Among 9 crystals of space group P-3m1 that contain oxygen, a crystal with a band gap within 0.2 eV of 2.9 eV is sought. Each candidate is calculated in turn with MS2, using GPAW. The crystal structures were relaxed beforehand with PBEsol. Each candidate's mean atomic mass is known beforehand and is given here.

```
candidate,mean atomic mass (u)
Y2O3,45.16
LuScGa2O6,45.54
Ce2YO3,69.52
ScGaCu2O4,38.22
LuGa2InO6,52.52
LaCe2O3,77.86
GaInCu2O4,46.95
Sc2O3,27.58
AlGaCu2O4,35.97
```

For crystals of space group P-3m1 that contain oxygen, earlier results indicate that the band gap is mostly smaller where the mean atomic mass is higher. The choice of candidates follows this.

Starting with LuGa2InO6, the result is 1.9 eV.

The result falls short of the target. The next candidate therefore has a lower mean atomic mass: Y2O3 (45.16 u), which gives 4.5 eV.

From a straight line through the two latest results, the target corresponds to a mean atomic mass of roughly 49.69 u. Among the remaining crystals, GaInCu2O4 (46.95 u) is closest. Its result is 0.4 eV.

This lies below the target. With its lower mean atomic mass of 45.54 u, LuScGa2O6 is calculated next and gives 2.8 eV.

The crystal matches the target value 2.9 eV within the tolerance, which ends the search.